I sought, among 12 crystals that contain iodine, a crystal with a band gap of 1.36 eV within 0.09 eV. The band gap was computed with LDA in CP2K, one candidate at a time. The geometries come from an earlier relaxation with PBE+D3(BJ).

I list here the mean atomic mass of the candidates, a quantity already available for all of them.

| candidate | structure | mean atomic mass (u) |
|---|---|---|
| YCI | C2/m | 75.94 |
| MgCdI4 | C2/m | 107.39 |
| CrI3 | P3_112 | 108.17 |
| SbSI | Pnma | 93.57 |
| MnPbI4 | R-3m | 128.29 |
| La2HSe2I | Pmm2 | 93.94 |
| NaGeI3 | P2_1/m | 95.26 |
| Ti5AlI2 | I4/mmm | 65.01 |
| MoAsI | R3m | 99.26 |
| Mg2PbI6 | R3m | 113.02 |
| CaMg2I6 | C2/m | 94.45 |
| VAlAs2I2 | Cm | 80.26 |

For crystals that contain iodine, previous results indicate that the band gap is mostly larger when the mean atomic mass is higher. This tells me which candidate to take next.

The search starts with Ti5AlI2. Its band gap is 0.00 eV. This is too low, so I turned to a crystal with a higher mean atomic mass: VAlAs2I2, whose mean atomic mass is 80.26 u. It gives 0.00 eV. As the value is too low, I went on to NaGeI3, whose mean atomic mass of 95.26 u is higher. The calculation gives 1.72 eV. On a linear estimate, the target corresponds to a mean atomic mass of about 92.12 u. Among the candidates not yet tried, SbSI is closest with 93.57 u. Its result is 1.42 eV. I stop here, since this crystal meets the target of 1.36 eV.